**Finding the pressure that gives Na3Sb (P6_3/mmc) a chosen minimum direct gap**

At which pressure does the minimum direct gap of Na3Sb (P6_3/mmc) come to 1.162 eV, within 0.010 eV? Calculations with HSE06@PBE in GPAW 26.7.0 give the answer. The atomic positions and cell shapes were taken from a prior relaxation with r2SCAN. Keep in mind that runs exist for 0, 0.5, 1 and 1.5 GPa only.

At 1.5 GPa, the first run gives 1.216 eV. The first run was made at an extreme setting, and the result was above the target. Only one side of the range is left to try. With 0.5 GPa the value is 1.090 eV. A straight line through the last two runs reaches the target at about 1.07 GPa. The nearest setting available is 1 GPa, which gives 1.162 eV. This meets the target within the tolerance. In total the search took three runs.